## Finding a target electron affinity among films that contain oxygen

We are looking for a crystal among 15 films that contain oxygen whose electron affinity is 4.9 eV, give or take 0.2 eV. Each candidate is calculated separately with HSE06@PBE in GPAW 26.7.0. The crystal structures had been relaxed with PBEsol before these calculations. Here are the band gaps of the candidates, all from earlier calculations.

```
candidate        crystal structure                    film  band gap (eV)
MoPbO4(001)                 I4_1/a                   6.0 Å           4.43
MgSiO3(100)                   C2/m                  12.3 Å           6.48
Si5Se2O8(0001)                   –  9 Å, Se at the surface           3.56
In2Ge2O7(110)                 C2/m                  10.5 Å           3.44
SrBiSbO6(11-20)               P312                   8.2 Å           2.59
ZrGeO4(010)                   Cmmm                   6.7 Å           3.69
SnO2(110)                 I4_1/amd                   4.3 Å           2.83
SnSiO4(010)                 P2_1/c                   6.8 Å           3.72
Bi2Se2O(100)                P4/nmm                   4.0 Å           1.87
PbGeO3(001)                   C2/m                   6.7 Å           2.97
CdSnO3(001)                   C2/m                  14.1 Å           2.27
Mg2Pt3O8(0001)                R-3m                   4.8 Å           3.41
LiBiO3(11-20)                 R-3c                  10.8 Å           1.25
NaHO(010)                   P2_1/m                   8.4 Å           4.31
NaLiAl2O4(010)                C2/m                   7.1 Å           4.77
```

Among films that contain oxygen, a larger band gap mostly goes with a smaller electron affinity, according to earlier results. That helps us decide which candidate to try.

1. First we calculate PbGeO3(001) and get 3.8 eV.
2. We are below the target. The next crystal, CdSnO3(001), has a smaller band gap (2.27 eV) and gives 5.9 eV.
3. A straight line through the last two results puts the target at a band gap of about 2.60 eV. Among the remaining candidates, SrBiSbO6(11-20) comes nearest (2.59 eV), and it gives 5.6 eV.
4. Since the result is too high, the next candidate should have a larger band gap. We take SnO2(110) (2.83 eV) and get 4.9 eV.

This is the crystal we were looking for, so the search stops here.